**Search for a target volume per atom among crystals of two elements**

This section identifies which of 11 crystals of two elements has a volume per atom of 21.2 Å³, within 0.4 Å³. The volume per atom is calculated for one candidate at a time with PBE+D3(BJ) in ABINIT 10.8.3. The following table gives the known mean atomic mass of every candidate.

```
candidate  structure  mean atomic mass (u)
BiO              R3m                   112
TiSi2           Cmcm                    35
NbAl3         I4/mmm                    43
NbTe         WC type                   110
PtSn       NiAs type                   157
SnO2          rutile                    50
WSi2          I4/mmm                    80
LaN           P4/nmm                    76
TiB2          P6/mmm                    23
TiTe2      CdI2 type                   101
AgAu          P4/mmm                   152
```

Earlier results for crystals of two elements show that those with a higher mean atomic mass mostly have a larger volume per atom. This trend guides the choice of candidates. For the first candidate, LaN, the calculation gives 17.7 Å³. A result below the target calls for a crystal with a higher mean atomic mass. The next candidate, NbTe (110 u), gives 21.1 Å³. This crystal thus meets the target of 21.2 Å³ within the tolerance and ends the search after two runs.